The search covers 11 crystals that contain magnesium. The goal is a band gap of 4.322 eV, within 0.300 eV. Each candidate is calculated in turn with r2SCAN in VASP. Earlier calculations provide the formation energy of every candidate. The table shows them.

| candidate | structure | formation energy (eV/atom) |
|---|---|---|
| MgAlIn3CdS8 | R3m | −0.999 |
| MgSiO3 | R3c | −2.903 |
| Sr2MgGe2O7 | P-42_1m | −2.649 |
| Mg3Zn2O5 | R-3m | −2.448 |
| MgZn2HgTe4 | P-4m2 | −0.579 |
| Mg2CdPb | F-43m | 0.052 |
| RbMgF3 | cubic perovskite | −3.573 |
| Mg2CdWO6 | Imm2 | −2.189 |
| MgIn4CdSe8 | F-43m | −0.811 |
| MgCuO2 | P-6m2 | −1.804 |
| MgCu2GeSe2S2 | C2 | −0.659 |

In crystals that contain magnesium, formation energy and band gap mostly move in opposite directions, according to earlier results. So a higher formation energy points to a smaller band gap. This guides the choice. First comes MgCuO2, with a band gap of 0.000 eV. The result lies below the target. Next is RbMgF3, with a lower formation energy of −3.573 eV/atom. It gives 8.343 eV. A linear estimate from the last two results gives a formation energy of about −2.720 eV/atom. The nearest remaining candidate is Sr2MgGe2O7, with −2.649 eV/atom. Its result is 4.321 eV. Its value meets the target of 4.322 eV. This is the crystal that was looked for.